**Finding a crystal with a set lattice parameter a among crystals of the CsCl type**

Of 11 crystals of the CsCl type, we looked for one with a lattice parameter a of 2.892 Å to within 0.060 Å, calculating the lattice parameter a with PBE in VASP for one candidate at a time. Each candidate's mean atomic mass, known beforehand, is listed here.

| candidate | mean atomic mass (u) |
|---|---|
| LiRu | 54.00 |
| TiSe | 63.42 |
| TiSi | 37.98 |
| SnH | 59.86 |
| CsBr | 106.41 |
| FeO | 35.92 |
| CsAu | 164.94 |
| MgB | 17.56 |
| BaTe | 132.47 |
| RuBi | 155.02 |
| InAs | 94.87 |

In earlier results for crystals of the CsCl type, the lattice parameter a was mostly larger when the mean atomic mass was higher. The candidates were chosen with this in mind.

We started with FeO, which gave 2.647 Å.

This was too low, so the next candidate had a higher mean atomic mass: LiRu, at 54.00 u. It gave 2.899 Å.

It met the target of 2.892 Å, so no further crystals were examined.